Which volume per atom gives KF (rock salt) a band gap of 6.75 eV, within 0.02 eV? Runs with r2SCAN+D4 in the unnamed code are carried out until this is settled. Calculations can be carried out only at the following settings: 18.298, 18.671, 19.044, 19.109 and 19.418 Å³.

The run at 18.671 Å³ serves as a starting point and gives 6.95 eV. The result exceeds the target. With only one run, the direction is not yet known, so 18.298 Å³ is tried next, giving 7.06 eV. A straight line through the last two runs reaches the target at about 19.349 Å³. The nearest available setting is 19.418 Å³, which gives 6.74 eV. With this value the target of 6.75 eV is met within the tolerance, and the search is finished.